**Adjusting biaxial strain in the (001) plane to reach a chosen Drude plasma energy for Ir (fcc)**

The question is at what biaxial strain in the (001) plane the Drude plasma energy of Ir (fcc) reaches 10.73 eV, to within 0.03 eV. It is answered by calculations with PBE in SIESTA. Runs can only be done at -1.5, 0, +1.5 and +3 %. Nothing in between is available.

Starting at 0 %, the result is 10.47 eV. As the value is too low and a single run gives no direction, the next run is at +1.5 %. It comes out at 10.35 eV. The change was in the wrong direction, so −1.5 %, on the opposite side, is tried next. It gives 10.73 eV. This meets the target of 10.73 eV to within the tolerance, and the search ends.